The density of Fe2Co3Pt3 (P4mm) should come to 13.648 g/cm³, within 0.020 g/cm³. The biaxial strain in the (001) plane that achieves this is sought with MACE-MPA-0 in MACE 0.3.16. Runs are possible only at 0, +0.8, +1.6 and +2.4 %.

Starting at 0 % yields 13.677 g/cm³. The value so far is too high. Since stretching a crystal usually lowers its density, the next setting is +1.6 %. It gives 13.540 g/cm³. With the target bracketed by 0 % and +1.6 %, +0.8 % is tried next. Result: 13.597 g/cm³. No setting hits the target. 0 % and +0.8 % are neighbours, and 13.648 g/cm³ lies between their results, but neither result is within the tolerance. Closest is 0 %, with 13.677 g/cm³. A straight line between the two reaches 13.648 g/cm³ at about +0.29 %.